Calculations with r2SCAN, performed in the unnamed code, were used to establish at which strain along [010] under uniaxial stress the density of Al2Ga3InN6 (Cm) came to 5.426 g/cm³ within a tolerance of 0.005 g/cm³. The calculations were restricted to -1, 0, +1 and +2 %, and no other settings were available.

Starting at +1 %, the calculation gave a value of 5.441 g/cm³. The current value was too high, and because stretching a crystal usually lowers its density, the search turned to the side this implied. At +2 % the result was 5.415 g/cm³. The search therefore found no suitable setting. Of the two neighbouring settings +1 % and +2 %, whose results lay on either side of the target of 5.426 g/cm³, +2 % was closer, with 5.415 g/cm³. Linear interpolation gave an estimate of about +1.6 %.